**Which of the lead-doped crystals that contain silicon has the gap between filled and empty levels we need**

The question for this entry: which of 8 lead-doped crystals that contain silicon has a gap between filled and empty levels of 0.377 eV, within 0.050 eV? We calculate the gap between filled and empty levels with PBEsol in the unnamed plane-wave code, one candidate at a time. Before starting, it helps to have the distance to the site's neighbours of each candidate at hand. These values come from earlier calculations:

```
candidate  crystal structure                      defect  mean distance to neighbours (Å)
CdSiP2                 I-42d  Pb-doped, cell of 40 atoms                             2.78
SiSn6O8                F-43m  Pb-doped, cell of 30 atoms                             2.23
BaCuSi2P3             P2_1/m  Pb-doped, cell of 28 atoms                             2.63
Si                      Cmcm  Pb-doped, cell of 60 atoms                             2.58
Ag2SiTe3              Cmc2_1  Pb-doped, cell of 36 atoms                             3.16
SiO2                  P3_221  Pb-doped, cell of 27 atoms                             2.03
In2Si2O7                C2/m  Pb-doped, cell of 33 atoms                             2.35
Si4GeSnC4                I-4  Pb-doped, cell of 40 atoms                             2.44
```

Among lead-doped crystals that contain silicon, a larger distance to the site's neighbours mostly goes with a smaller gap between filled and empty levels, according to earlier results. This tells us where to look first.

We begin with Pb-doped SiO2 and obtain 2.488 eV.

Above target, so we go to Pb-doped CdSiP2, whose distance to the site's neighbours is larger at 2.78 Å. Result: 0.297 eV.

The linear estimate says a distance to the site's neighbours of about 2.75 Å. We pick Pb-doped BaCuSi2P3, whose distance to the site's neighbours of 2.63 Å is the closest available, and obtain 0.201 eV.

This goes against our rule of thumb: Pb-doped BaCuSi2P3 took us away from the target. So the distance to the site's neighbours is only a rough guide, and the search goes on. To bring the value up we choose a smaller distance to the site's neighbours: Pb-doped Si has 2.58 Å and gives 0.361 eV.

This is close enough to the target of 0.377 eV, and the search ends with this crystal after four runs.